Task: find the biaxial strain in the (100) plane at which WMoSe3S (Cm) has a mean nearest-neighbour distance of 2.4735 Å, give or take 0.0007 Å. Each run uses PET-OMat-S+D3(BJ) in UPET 0.3.1. Calculations can be run at -2.4, -1.6, -0.8 and 0 %, and at no other setting.

At 0 %, the starting point, the value is 2.4866 Å.

The result so far is too high. Physics gives a guide here: stretching a crystal usually moves its atoms apart. Following it, we choose -1.6 % and obtain 2.4775 Å.

On a straight line through the last two results, the target lies at about -2.30 %. At -2.4 %, the nearest available setting, we get 2.4734 Å.

This meets the target of 2.4735 Å. We stop here.